Sought here is the biaxial strain in the (010) plane at which Si3GeC6 (Cm) attains a strain normal to the plane of −0.875 %, within 0.060 %, as calculated with PBE in GPAW 26.7.0. Calculations can only be run at -2.4, -1.2, +1.2 and +2.4 %.

At +2.4 %, the first run gives −0.980 %. Because a crystal that is stretched in a plane usually gets thinner across it, a value that is too low calls for a move toward +1.2 %. The run there gives −0.686 %. Although −0.875 % lies between the results for +1.2 % and +2.4 %, two neighbouring settings, neither is within the tolerance, and the search stops without a match. The nearer is +2.4 %, giving −0.980 %. Linear interpolation between them reaches the target at about +2.0 %.